Among 13 films that contain indium, the one with an ionisation energy of 5.552 eV, within 0.050 eV, is sought. The ionisation energy is calculated for one candidate at a time with r2SCAN in GPAW. Values of band gap from earlier calculations are given below for all candidates.

| candidate | crystal structure | film | band gap (eV) |
|---|---|---|---|
| InP(10-10) | wurtzite | 10.8 Å | 1.358 |
| AlInO3(11-20) | R3c | 7.7 Å | 2.344 |
| In3As2P(100) | I-4m2 | 8.5 Å | 1.253 |
| In3SbAs2(100) | I-4m2 | 8.8 Å | 0.922 |
| Al2InN3(110) | Cmc2_1 | 9.8 Å | 2.023 |
| AlIn2Sb3(11-20) | P3m1 | 9.1 Å | 1.083 |
| AlIn2SbAs2(11-20) | P3m1 | 8.6 Å | 1.241 |
| Al2InP3(100) | Imm2 | 4.0 Å | 2.531 |
| AlInAs2(11-20) | P3m1 | 8.3 Å | 1.809 |
| GaInAs2(11-20) | P3m1 | 6.2 Å | 1.131 |
| In3AsP2(11-20) | P3m1 | 6.3 Å | 0.855 |
| YScInN3(010) | Imm2 | 9.4 Å | 1.659 |
| InAs(110) | zinc blende | 10.8 Å | 0.954 |

Among films that contain indium, earlier results indicate that the ionisation energy is mostly higher where the band gap is larger. This trend was used in selecting candidates. For InP(10-10), the first candidate, the ionisation energy is calculated to be 5.359 eV. This result is too low, so a crystal with a larger band gap is taken next: YScInN3(010), with a band gap of 1.659 eV. It gives 3.952 eV. The rule of thumb is not followed by YScInN3(010), whose result moved away from the target. Factors other than the band gap therefore play a role, and the search is continued. Since the value is too low, the search moves to a larger band gap. For Al2InP3(100), with 2.531 eV, 6.107 eV is obtained. Assuming a linear relation between the last two points, the target corresponds to a band gap of roughly 2.306 eV. Among the candidates left, AlInO3(11-20) is closest at 2.344 eV, and it yields 6.785 eV. The result for AlInO3(11-20) departs from the target despite the rule of thumb. Since the band gap is evidently not all that matters, the search is continued with the remaining candidates. Since the value is too high, the search moves to a smaller band gap. For AlInAs2(11-20), with 1.809 eV, 5.534 eV is obtained. As this value lies within the tolerance of the target, the search among the crystals was concluded with this candidate.